# Density across crystals of space group Immm that contain carbon

This entry looks for a density of 5.581 g/cm³, to within 0.300 g/cm³, among 12 crystals of space group Immm that contain carbon, calculating one candidate at a time with PBE in Quantum ESPRESSO.

Known mean atomic mass for all candidates:

| candidate | mean atomic mass (u) |
|---|---|
| TiNb2C3 | 45 |
| ZrTa2C3 | 82 |
| Zr3C2N | 52 |
| Hf3C2N | 96 |
| ZrTi2C3 | 37 |
| Zr3HfC3N | 63 |
| Ta2NbC3 | 82 |
| Zr2Nb3CN4 | 53 |
| Zr2HfCN2 | 67 |
| LiC | 9 |
| Zr2NbCN2 | 53 |
| Ti5CN4 | 31 |

Within crystals of space group Immm that contain carbon, earlier results mostly pair a higher mean atomic mass with a higher density. The selection follows this.

Zr2HfCN2 is calculated first and gives 9.019 g/cm³. Too high. Next is TiNb2C3, which has a lower mean atomic mass (45 u), giving 6.841 g/cm³. The linear estimate from the last two results is a mean atomic mass of about 32 u. Of the crystals left, Ti5CN4, at 31 u, is nearest, and it gives 5.269 g/cm³. A linear estimate from the last two results places the target near a mean atomic mass of 34 u. The closest remaining candidate is ZrTi2C3 (37 u), which gives 5.516 g/cm³. That matches the target within tolerance, and the search ends with this crystal.